The target is a minimum direct gap of 2.90 eV for ScInO3 (R3c), with a tolerance of 0.01 eV. The setting varied is biaxial strain in the (10-10) plane, and each point is calculated with PBE in VASP. Before these calculations, the structures were relaxed with PBEsol. The accessible settings are limited to -1, -0.5, 0, +0.5 and +1 %.

We start at -0.5 % and obtain 2.96 eV. With the value too high and only one point so far, the next calculation is placed at -1 %, which yields 2.98 eV.

By a linear estimate, the target lies at about +1.00 %. The next run uses +1 %, the nearest available, and gives 2.86 eV. A straight line through the two latest results crosses the target at roughly +0.33 %. With +0.5 % as the nearest available setting, the run gives 2.90 eV. The tolerance is met, and the search concludes.